# Which of the arsenic-doped crystals comes closest to the target substitution energy

Our aim was to identify, among 11 arsenic-doped crystals, a crystal with a substitution energy of 2.175 eV to within 0.200 eV. Each candidate's substitution energy was calculated in turn with HSE06 in the unnamed code. As a starting point, the distance to the site's neighbours of each candidate, obtained in earlier calculations, is given in the table below.

```
candidate    crystal structure                      defect  mean distance to neighbours (Å)
Sc3InN2               P6_3/mmc  As-doped, cell of 36 atoms                           2.5041
HfNi2Si2                I4/mmm  As-doped, cell of 45 atoms                           2.3087
SrPdP                 P6_3/mmc  As-doped, cell of 24 atoms                           2.4794
ZnCN2                    I-42d  As-doped, cell of 32 atoms                           1.8024
IrGe4                   P3_121  As-doped, cell of 30 atoms                           2.5493
Sr2Ca2BiSbO               I4mm  As-doped, cell of 35 atoms                           3.2928
BiVO4                   I4_1/a  As-doped, cell of 24 atoms                           2.5536
Ta3S5                       P1  As-doped, cell of 32 atoms                           2.5760
TaC                  rock salt  As-doped, cell of 54 atoms                           2.1846
ZnGa2O4                 spinel  As-doped, cell of 28 atoms                           2.1182
Hf3Si2                  P4/mbm  As-doped, cell of 30 atoms                           2.7643
```

Among arsenic-doped crystals, a larger distance to the site's neighbours has generally gone together with a lower substitution energy in earlier results, so the search was steered accordingly. We began with As-doped ZnGa2O4 and obtained a substitution energy of 4.129 eV. This is too high, so we turned next to a crystal with a larger distance to the site's neighbours, namely As-doped Sc3InN2, whose distance to the site's neighbours is 2.5041 Å. It gave 3.110 eV. Following a straight line through the previous two results, we looked for a distance to the site's neighbours near 2.8582 Å. The best match left was As-doped Hf3Si2, with 2.7643 Å, and it gave -0.479 eV. A linear estimate from the latest two points places the target at a distance to the site's neighbours of about 2.5719 Å, and As-doped Ta3S5, whose distance to the site's neighbours of 2.5760 Å is closest among those left, gave 2.194 eV. With this result the sought crystal had been found, and no further candidates were examined.